We are looking among 10 crystals that contain silicon for one with a minimum optical phonon frequency of 59.20 cm⁻¹, give or take 5.00 cm⁻¹. Each candidate is calculated separately with GFN1-xTB in tblite. For each candidate, the mean nearest-neighbour distance is already known from earlier calculations, as listed here.

```
candidate  structure  mean nearest-neighbour distance (Å)
Si5SnC6         P31m                                 1.93
SiGe2Sn         Pmm2                                 2.51
TiSi3C4        P-4m2                                 1.92
SiSn            C2/c                                 2.48
Si2GeSn         Pmm2                                 2.46
Si5Ge7            P3                                 2.46
Si2Ge5Sn3        R3m                                 2.52
Co3RhSi4          R3                                 2.40
SiGe          P2_1/m                                 2.45
Co3PdSi4          Pm                                 2.36
```

We can use what is known for crystals that contain silicon. In earlier results, those with a larger mean nearest-neighbour distance mostly had a lower minimum optical phonon frequency, so that is how we pick.

First up is SiGe2Sn, which gives 43.84 cm⁻¹. Below the target, so a smaller mean nearest-neighbour distance is next: SiGe with 2.45 Å. Result: 68.05 cm⁻¹. Fit a straight line to the last two results and the target falls at a mean nearest-neighbour distance of roughly 2.47 Å. We take SiSn, with 2.48 Å, and get 19.07 cm⁻¹. The result falls short, so we pick Si2GeSn, whose mean nearest-neighbour distance is smaller at 2.46 Å. We get 57.24 cm⁻¹. This is the crystal we were after, found after four runs.